# The mean nearest-neighbour distance across crystals of space group P4/m and the search for a chosen value

The question addressed here is which of 8 crystals of space group P4/m has a mean nearest-neighbour distance of 1.960 Å, within 0.030 Å. The mean nearest-neighbour distance is calculated with PBEsol in VASP for one candidate at a time.

The mean atomic mass of each candidate is already known and is listed in the table below.

```json
[
  {"candidate": "CaZrB4C4", "mean atomic mass (u)": 22.3},
  {"candidate": "Fe2CoNi2", "mean atomic mass (u)": 57.6},
  {"candidate": "Al5CoRh4", "mean atomic mass (u)": 60.5},
  {"candidate": "CaTiB4C4", "mean atomic mass (u)": 17.9},
  {"candidate": "NbAl4Ru5", "mean atomic mass (u)": 70.6},
  {"candidate": "CaHfB4C4", "mean atomic mass (u)": 31.0},
  {"candidate": "LaScB4C4", "mean atomic mass (u)": 27.5},
  {"candidate": "LaLuB4C4", "mean atomic mass (u)": 40.5}
]
```

For crystals of space group P4/m, earlier results indicate that a higher mean atomic mass mostly comes with a larger mean nearest-neighbour distance. This relation is used to direct the search. The first candidate is CaZrB4C4, and its mean nearest-neighbour distance is calculated to be 1.730 Å. The result is too low, so a candidate with a higher mean atomic mass is needed, and LaScB4C4, at 27.5 u, gives 1.754 Å. Since this is too low, a crystal with a higher mean atomic mass is taken next: LaLuB4C4, with a mean atomic mass of 40.5 u, which gives 1.763 Å. Because the value is below the target, Fe2CoNi2 is tried next, since its mean atomic mass of 57.6 u is higher. It returns 2.455 Å. After four runs, the search ends without a match. Taken together with the rule that guided the selection, the results so far place the wanted crystal at a mean atomic mass between 40.5 u and 57.6 u, yet none of the candidates still untried falls within that interval. The closest result obtained was that of LaLuB4C4, at 1.763 Å.